A target heat capacity at 300 K among crystals of two elements

Among 12 crystals of two elements, one with a heat capacity at 300 K of 26.4 J/(K·mol of atoms), within 0.2 J/(K·mol of atoms), is wanted. Calculations with PBEsol in VASP 6.6.1 treat one candidate at a time.

The mean nearest-neighbour distance of each candidate has been calculated before. The table that follows reports these results.

| candidate | mean nearest-neighbour distance (Å) |
|---|---|
| BaSe3 (P-42_1m) | 2.63 |
| MoSi2 (P6_222) | 2.55 |
| CdAu (Pmma) | 2.90 |
| In3Pd2 (P-3m1) | 2.74 |
| IrSn2 (fluorite) | 2.75 |
| CsI (CsCl type) | 3.91 |
| SnC (zinc blende) | 2.18 |
| Al5W (P6_322) | 2.74 |
| VAl3 (I4/mmm) | 2.64 |
| NiCu3 (P-6m2) | 2.49 |
| OsP2 (Pnnm) | 2.28 |
| PdSb (NiAs type) | 2.74 |

Earlier results for crystals of two elements show that those with a larger mean nearest-neighbour distance mostly have a higher heat capacity at 300 K. This trend guides the choice of the next candidate.

Starting with MoSi2, we obtain 21.3 J/(K·mol of atoms). The next candidate, CdAu, has a larger mean nearest-neighbour distance of 2.90 Å, since the last result was too low. It gives 26.3 J/(K·mol of atoms). This lies within the tolerance. This crystal is the one that was sought.